The search concerns which of 11 films with (010) faces has an ionisation energy of 6.1 eV to within 0.1 eV. Candidates are evaluated one by one using PBEsol in VASP.

The following table lists the candidates together with their band gap, taken from earlier calculations.

| candidate | crystal structure | film | band gap (eV) |
|---|---|---|---|
| PbF2(010) | Pnma | 7.7 Å | 4.4 |
| V2CdO6(010) | C2/m | 3.5 Å | 2.5 |
| CaAgSb(010) | Pnma | 4.6 Å | 0.5 |
| KClO3(010) | P2_1/m | 8.4 Å | 5.1 |
| ZnCd2Te3(010) | Imm2 | 6.7 Å | 1.5 |
| LiInSe2(010) | Pna2_1 | 12.6 Å | 1.8 |
| CsRbSiI5Br(010) | Imm2 | 11.9 Å | 0.3 |
| Hf3Sn3Se4O8(010) | – | 7 Å, Se at the surface | 0.5 |
| Al2SiGeO7(010) | Cm | 7.8 Å | 2.9 |
| Ag4TeSe(010) | Pc | 4.3 Å | 1.4 |
| AlAuS3(010) | Cc | 16.9 Å | 0.4 |

Earlier results for films with (010) faces show that a larger band gap mostly goes with a higher ionisation energy, and this trend is used to guide the choice of candidates.

The first candidate, CsRbSiI5Br(010), yields an ionisation energy of 5.5 eV.

Since this result is too low, a crystal with a larger band gap is selected next: ZnCd2Te3(010), with 1.5 eV, which gives 5.1 eV.

The result for ZnCd2Te3(010) moves away from the target, contrary to the rule of thumb, indicating that band gap alone does not determine the outcome. The search is continued. As the result is too low, Al2SiGeO7(010) is calculated next, its band gap of 2.9 eV being larger. It yields 7.4 eV.

Taking a straight line through the preceding two results, a band gap near 2.1 eV is predicted. Among the remaining crystals, LiInSe2(010) (1.8 eV) is nearest and yields 6.1 eV.

This result is within the tolerance, so this crystal was identified as the one sought.